The biaxial strain in the (001) plane at which ScInN2 (C2/m) reaches a chosen density

The question is which biaxial strain in the (001) plane gives ScInN2 (C2/m) a density of 6.54 g/cm³, to within 0.01 g/cm³, and it is answered by PBEsol calculations in VASP. Calculations are available only at 0, +1, +2 and +3 %, so the answer has to be chosen from among these settings.

We begin at +1 % and obtain 6.46 g/cm³. The result up to now is too low. It is known that stretching a crystal usually lowers its density, so the setting should be changed in that sense, and we therefore try 0 %, obtaining 6.54 g/cm³. That is close enough to the target, and the search is complete after two runs.